### Reaching a set in-plane stress in Ga7InTe3Se5 (P3m1) by varying the biaxial strain in the (0001) plane

I looked for the biaxial strain in the (0001) plane at which the in-plane stress of Ga7InTe3Se5 (P3m1) hits −1.586 GPa (tolerance 0.300 GPa), using rev-vdW-DF2 in VASP 6.6.1. Runs are only available at -3, -1.5, +1.5 and +3 %.

A first run at −3 % gives −3.066 GPa. Since more stretching needs more tensile stress and the value so far is too low, +1.5 % is the next setting to try. It gives 1.149 GPa. Drawing a straight line through the last two results gives about −1.4 %. At −1.5 %, the closest setting, the result is −1.423 GPa. So the answer is −1.5 %, giving −1.423 GPa for a target of −1.586 GPa, found in three runs.